# Mean nearest-neighbour distance of CsSbH2O4 (P2_1) as a function of biaxial strain in the (001) plane

The aim is the biaxial strain in the (001) plane at which CsSbH2O4 (P2_1) has a mean nearest-neighbour distance of 1.5220 Å, within 0.0006 Å. Runs with MACE-MPA-0 in MACE are used to find it. Runs are available only at -2.25, -1.5, -0.75 and 0 %.

A first calculation at 0 % yields 1.5251 Å. So far the value was too high. The next setting, -0.75 %, lies on the side indicated by the fact that stretching a crystal usually moves its atoms apart. Its result was 1.5218 Å. This meets the target of 1.5220 Å within the tolerance, and the search stops after two runs. The runs, interpolated, put exactly 1.5220 Å at about -0.705 %.